For In2AsP (R3m), we look for the strain along [0001] under uniaxial stress that brings the mean nearest-neighbour distance to 2.5851 Å, to within 0.0005 Å, using GFN1-xTB calculations in tblite. Runs can be done only at -1, -0.5, 0, +0.5 and +1 %, and at no other settings.

Run one is at 0 % and comes out at 2.5899 Å.

So far the result is too high, and stretching a crystal usually moves its atoms apart. That points to -1 %, and the run there gives 2.5852 Å.

Close enough to 2.5851 Å, so no further runs are needed.